## A target effective hole mass among crystals of three elements

Which of 13 crystals of three elements has an effective hole mass of 1.542 mₑ, within 0.080 mₑ? The effective hole mass is calculated with r2SCAN in VASP, one candidate at a time. The crystal structures were relaxed beforehand with PBEsol. For each candidate, the band gap comes from earlier calculations. They are listed below.

```
candidate         band gap (eV)
SrMoO4 (I4_1/a)             4.1
TiSi2O6 (C2)                4.8
LaSc3O6 (P3m1)              3.7
Na2ReCl6 (Fm-3m)            1.5
Tl3SbS3 (R3m)               1.5
YGaN2 (R-3m)                2.0
LiClO3 (Pnma)               5.4
MgCdO2 (P3m1)               1.2
NaCrSe2 (R-3m)              1.1
Sc4AlN5 (R-3m)              0.5
SrPbO2 (P4/mmm)             0.5
MgCd4O5 (I-4m2)             0.5
HfSn3O8 (Pmmm)              1.5
```

For crystals of three elements, the band gap and the effective hole mass tend to rise together. Earlier results show that a larger band gap mostly means a larger effective hole mass. The search follows that hint.

The search opens with SrMoO4. Its effective hole mass is 2.469 mₑ. The result is too high. The next pick is Na2ReCl6, with a smaller band gap of 1.5 eV. It returns 1.559 mₑ. That makes this crystal the answer. It took two runs to find it.